Among 13 crystals that contain rhenium, we look for a formation energy of -0.7829 eV/atom, give or take 0.0500 eV/atom. The candidates are calculated one after another using optB88-vdW in CP2K 2026.2.

From earlier calculations we already know the mean nearest-neighbour distance of each candidate:

| candidate | mean nearest-neighbour distance (Å) |
|---|---|
| ReMoSe4 (Cm) | 2.54 |
| ReWS4 (Pm) | 2.42 |
| ReMoTe4 (Cm) | 2.74 |
| ReWTe3S (P3m1) | 2.65 |
| Re2TeSe3 (P3m1) | 2.58 |
| Ta2NbReS8 (P3m1) | 2.47 |
| Re4Te7S (Cm) | 2.65 |
| ReTeS (P6_3mc) | 2.53 |
| TiReMo2S8 (Imm2) | 2.41 |
| ReMoS4 (R3m) | 2.42 |
| ReMo3Te8 (Pmm2) | 2.75 |
| Ta2NbReSe8 (P3m1) | 2.60 |
| ReSeS (R3m) | 2.46 |

We let earlier results for crystals that contain rhenium guide the choice. In those, the ones with a larger mean nearest-neighbour distance mostly have a higher formation energy.

The first candidate is ReSeS, with a formation energy of -0.2661 eV/atom. That is too high, so the next candidate should have a smaller mean nearest-neighbour distance: TiReMo2S8, with 2.41 Å. It gives -1.1358 eV/atom. That is too low, so the next candidate should have a larger mean nearest-neighbour distance: ReWS4, with 2.42 Å. It gives -0.8065 eV/atom. This is close enough, so the search ends with this crystal after three runs.